Screening of crystals that contain germanium with respect to minimum direct gap

For a set of 14 crystals that contain germanium, a candidate with a minimum direct gap of 1.395 eV, within 0.100 eV, was sought. The calculations were performed with VASP and rSCAN, one candidate at a time. The structures used here were obtained from a preceding relaxation with PBE.

For each candidate, the mean atomic mass is already known and is given in the table below.

| candidate | structure | mean atomic mass (u) |
|---|---|---|
| Ge2N2O | Cmc2_1 | 37.85 |
| HfGeSn2O8 | Cm | 51.38 |
| HfGe5N8 | Pm | 46.69 |
| SiGe | P3m1 | 50.36 |
| Hf3GeO8 | Pmmm | 61.34 |
| Sc2Ge2Te5 | Cm | 97.02 |
| Si2GeN4 | P2_1/m | 26.40 |
| GeO2 | P6_3/mmc | 34.88 |
| SiGe3 | P3m1 | 61.49 |
| MgGeSeS | R3m | 51.99 |
| Ge2Bi2Te5 | Cm | 133.47 |
| Si5Ge2 | Imma | 40.81 |
| GeO2 | I-4m2 | 34.88 |
| Si4Ge | R-3m | 36.99 |

The choice of the next candidate was based on earlier results for crystals that contain germanium, according to which a higher mean atomic mass is mostly accompanied by a smaller minimum direct gap.

The calculation for Ge2N2O, chosen as the first candidate, yielded 3.119 eV. As the value was too high, SiGe3 was taken next because of its higher mean atomic mass of 61.49 u. A value of 0.412 eV was obtained. Fitting a straight line to the last two results pointed to a mean atomic mass of about 52.91 u. Next was MgGeSeS, with 51.99 u, the nearest available. Result: 1.450 eV. With this value, the crystal sought was found, and no further candidates were examined.